**Finding the biaxial strain in the (100) plane that gives LiNiP2O7 (C2) a wanted in-plane stress**

Using r2SCAN in the unnamed plane-wave code, the in-plane stress of LiNiP2O7 (C2) is calculated at several values of the biaxial strain in the (100) plane until it comes to -1.8 GPa, within 0.4 GPa. The available settings are -1.6, -0.8, +0.8 and +1.6 %. Runs at other values are not possible.

At +1.6 % the result is 3.5 GPa.

So far the result is too high. From physics we know that more stretching needs more tensile stress. Following that, the next run is at +0.8 %, which gives 1.8 GPa.

The linear estimate from the last two runs is about -0.89 %. The nearest setting that can be used is -0.8 %. It gives -2.0 GPa.

That is close enough to the target -1.8 GPa, and the search ends after three runs.